The question was which of these 8 crystals of space group P6_222 has a minimum direct gap of 8.9 eV, give or take 0.2 eV. I ran the candidates one by one with r2SCAN in VASP.

Here is the formation energy of each candidate from earlier calculations.

\begin{tabular}{lr}
\hline
candidate & formation energy (eV/atom) \\
\hline
BeF2 & -3.51 \\
CdF2 & -2.14 \\
MoSi2 & -0.43 \\
SiS2 & -0.48 \\
SiO2 & -3.05 \\
WSi2 & -0.23 \\
SiSe2 & -0.23 \\
TiO2 & -3.22 \\
\hline
\end{tabular}

Among crystals of space group P6_222, a higher formation energy mostly goes with a smaller minimum direct gap. That guides the choice here. The first run was for SiS2. It gave a minimum direct gap of 2.4 eV. The value was too low, so the next candidate needed a lower formation energy. BeF2 has -3.51 eV/atom. Its result was 9.0 eV. This one fits, so I stopped here.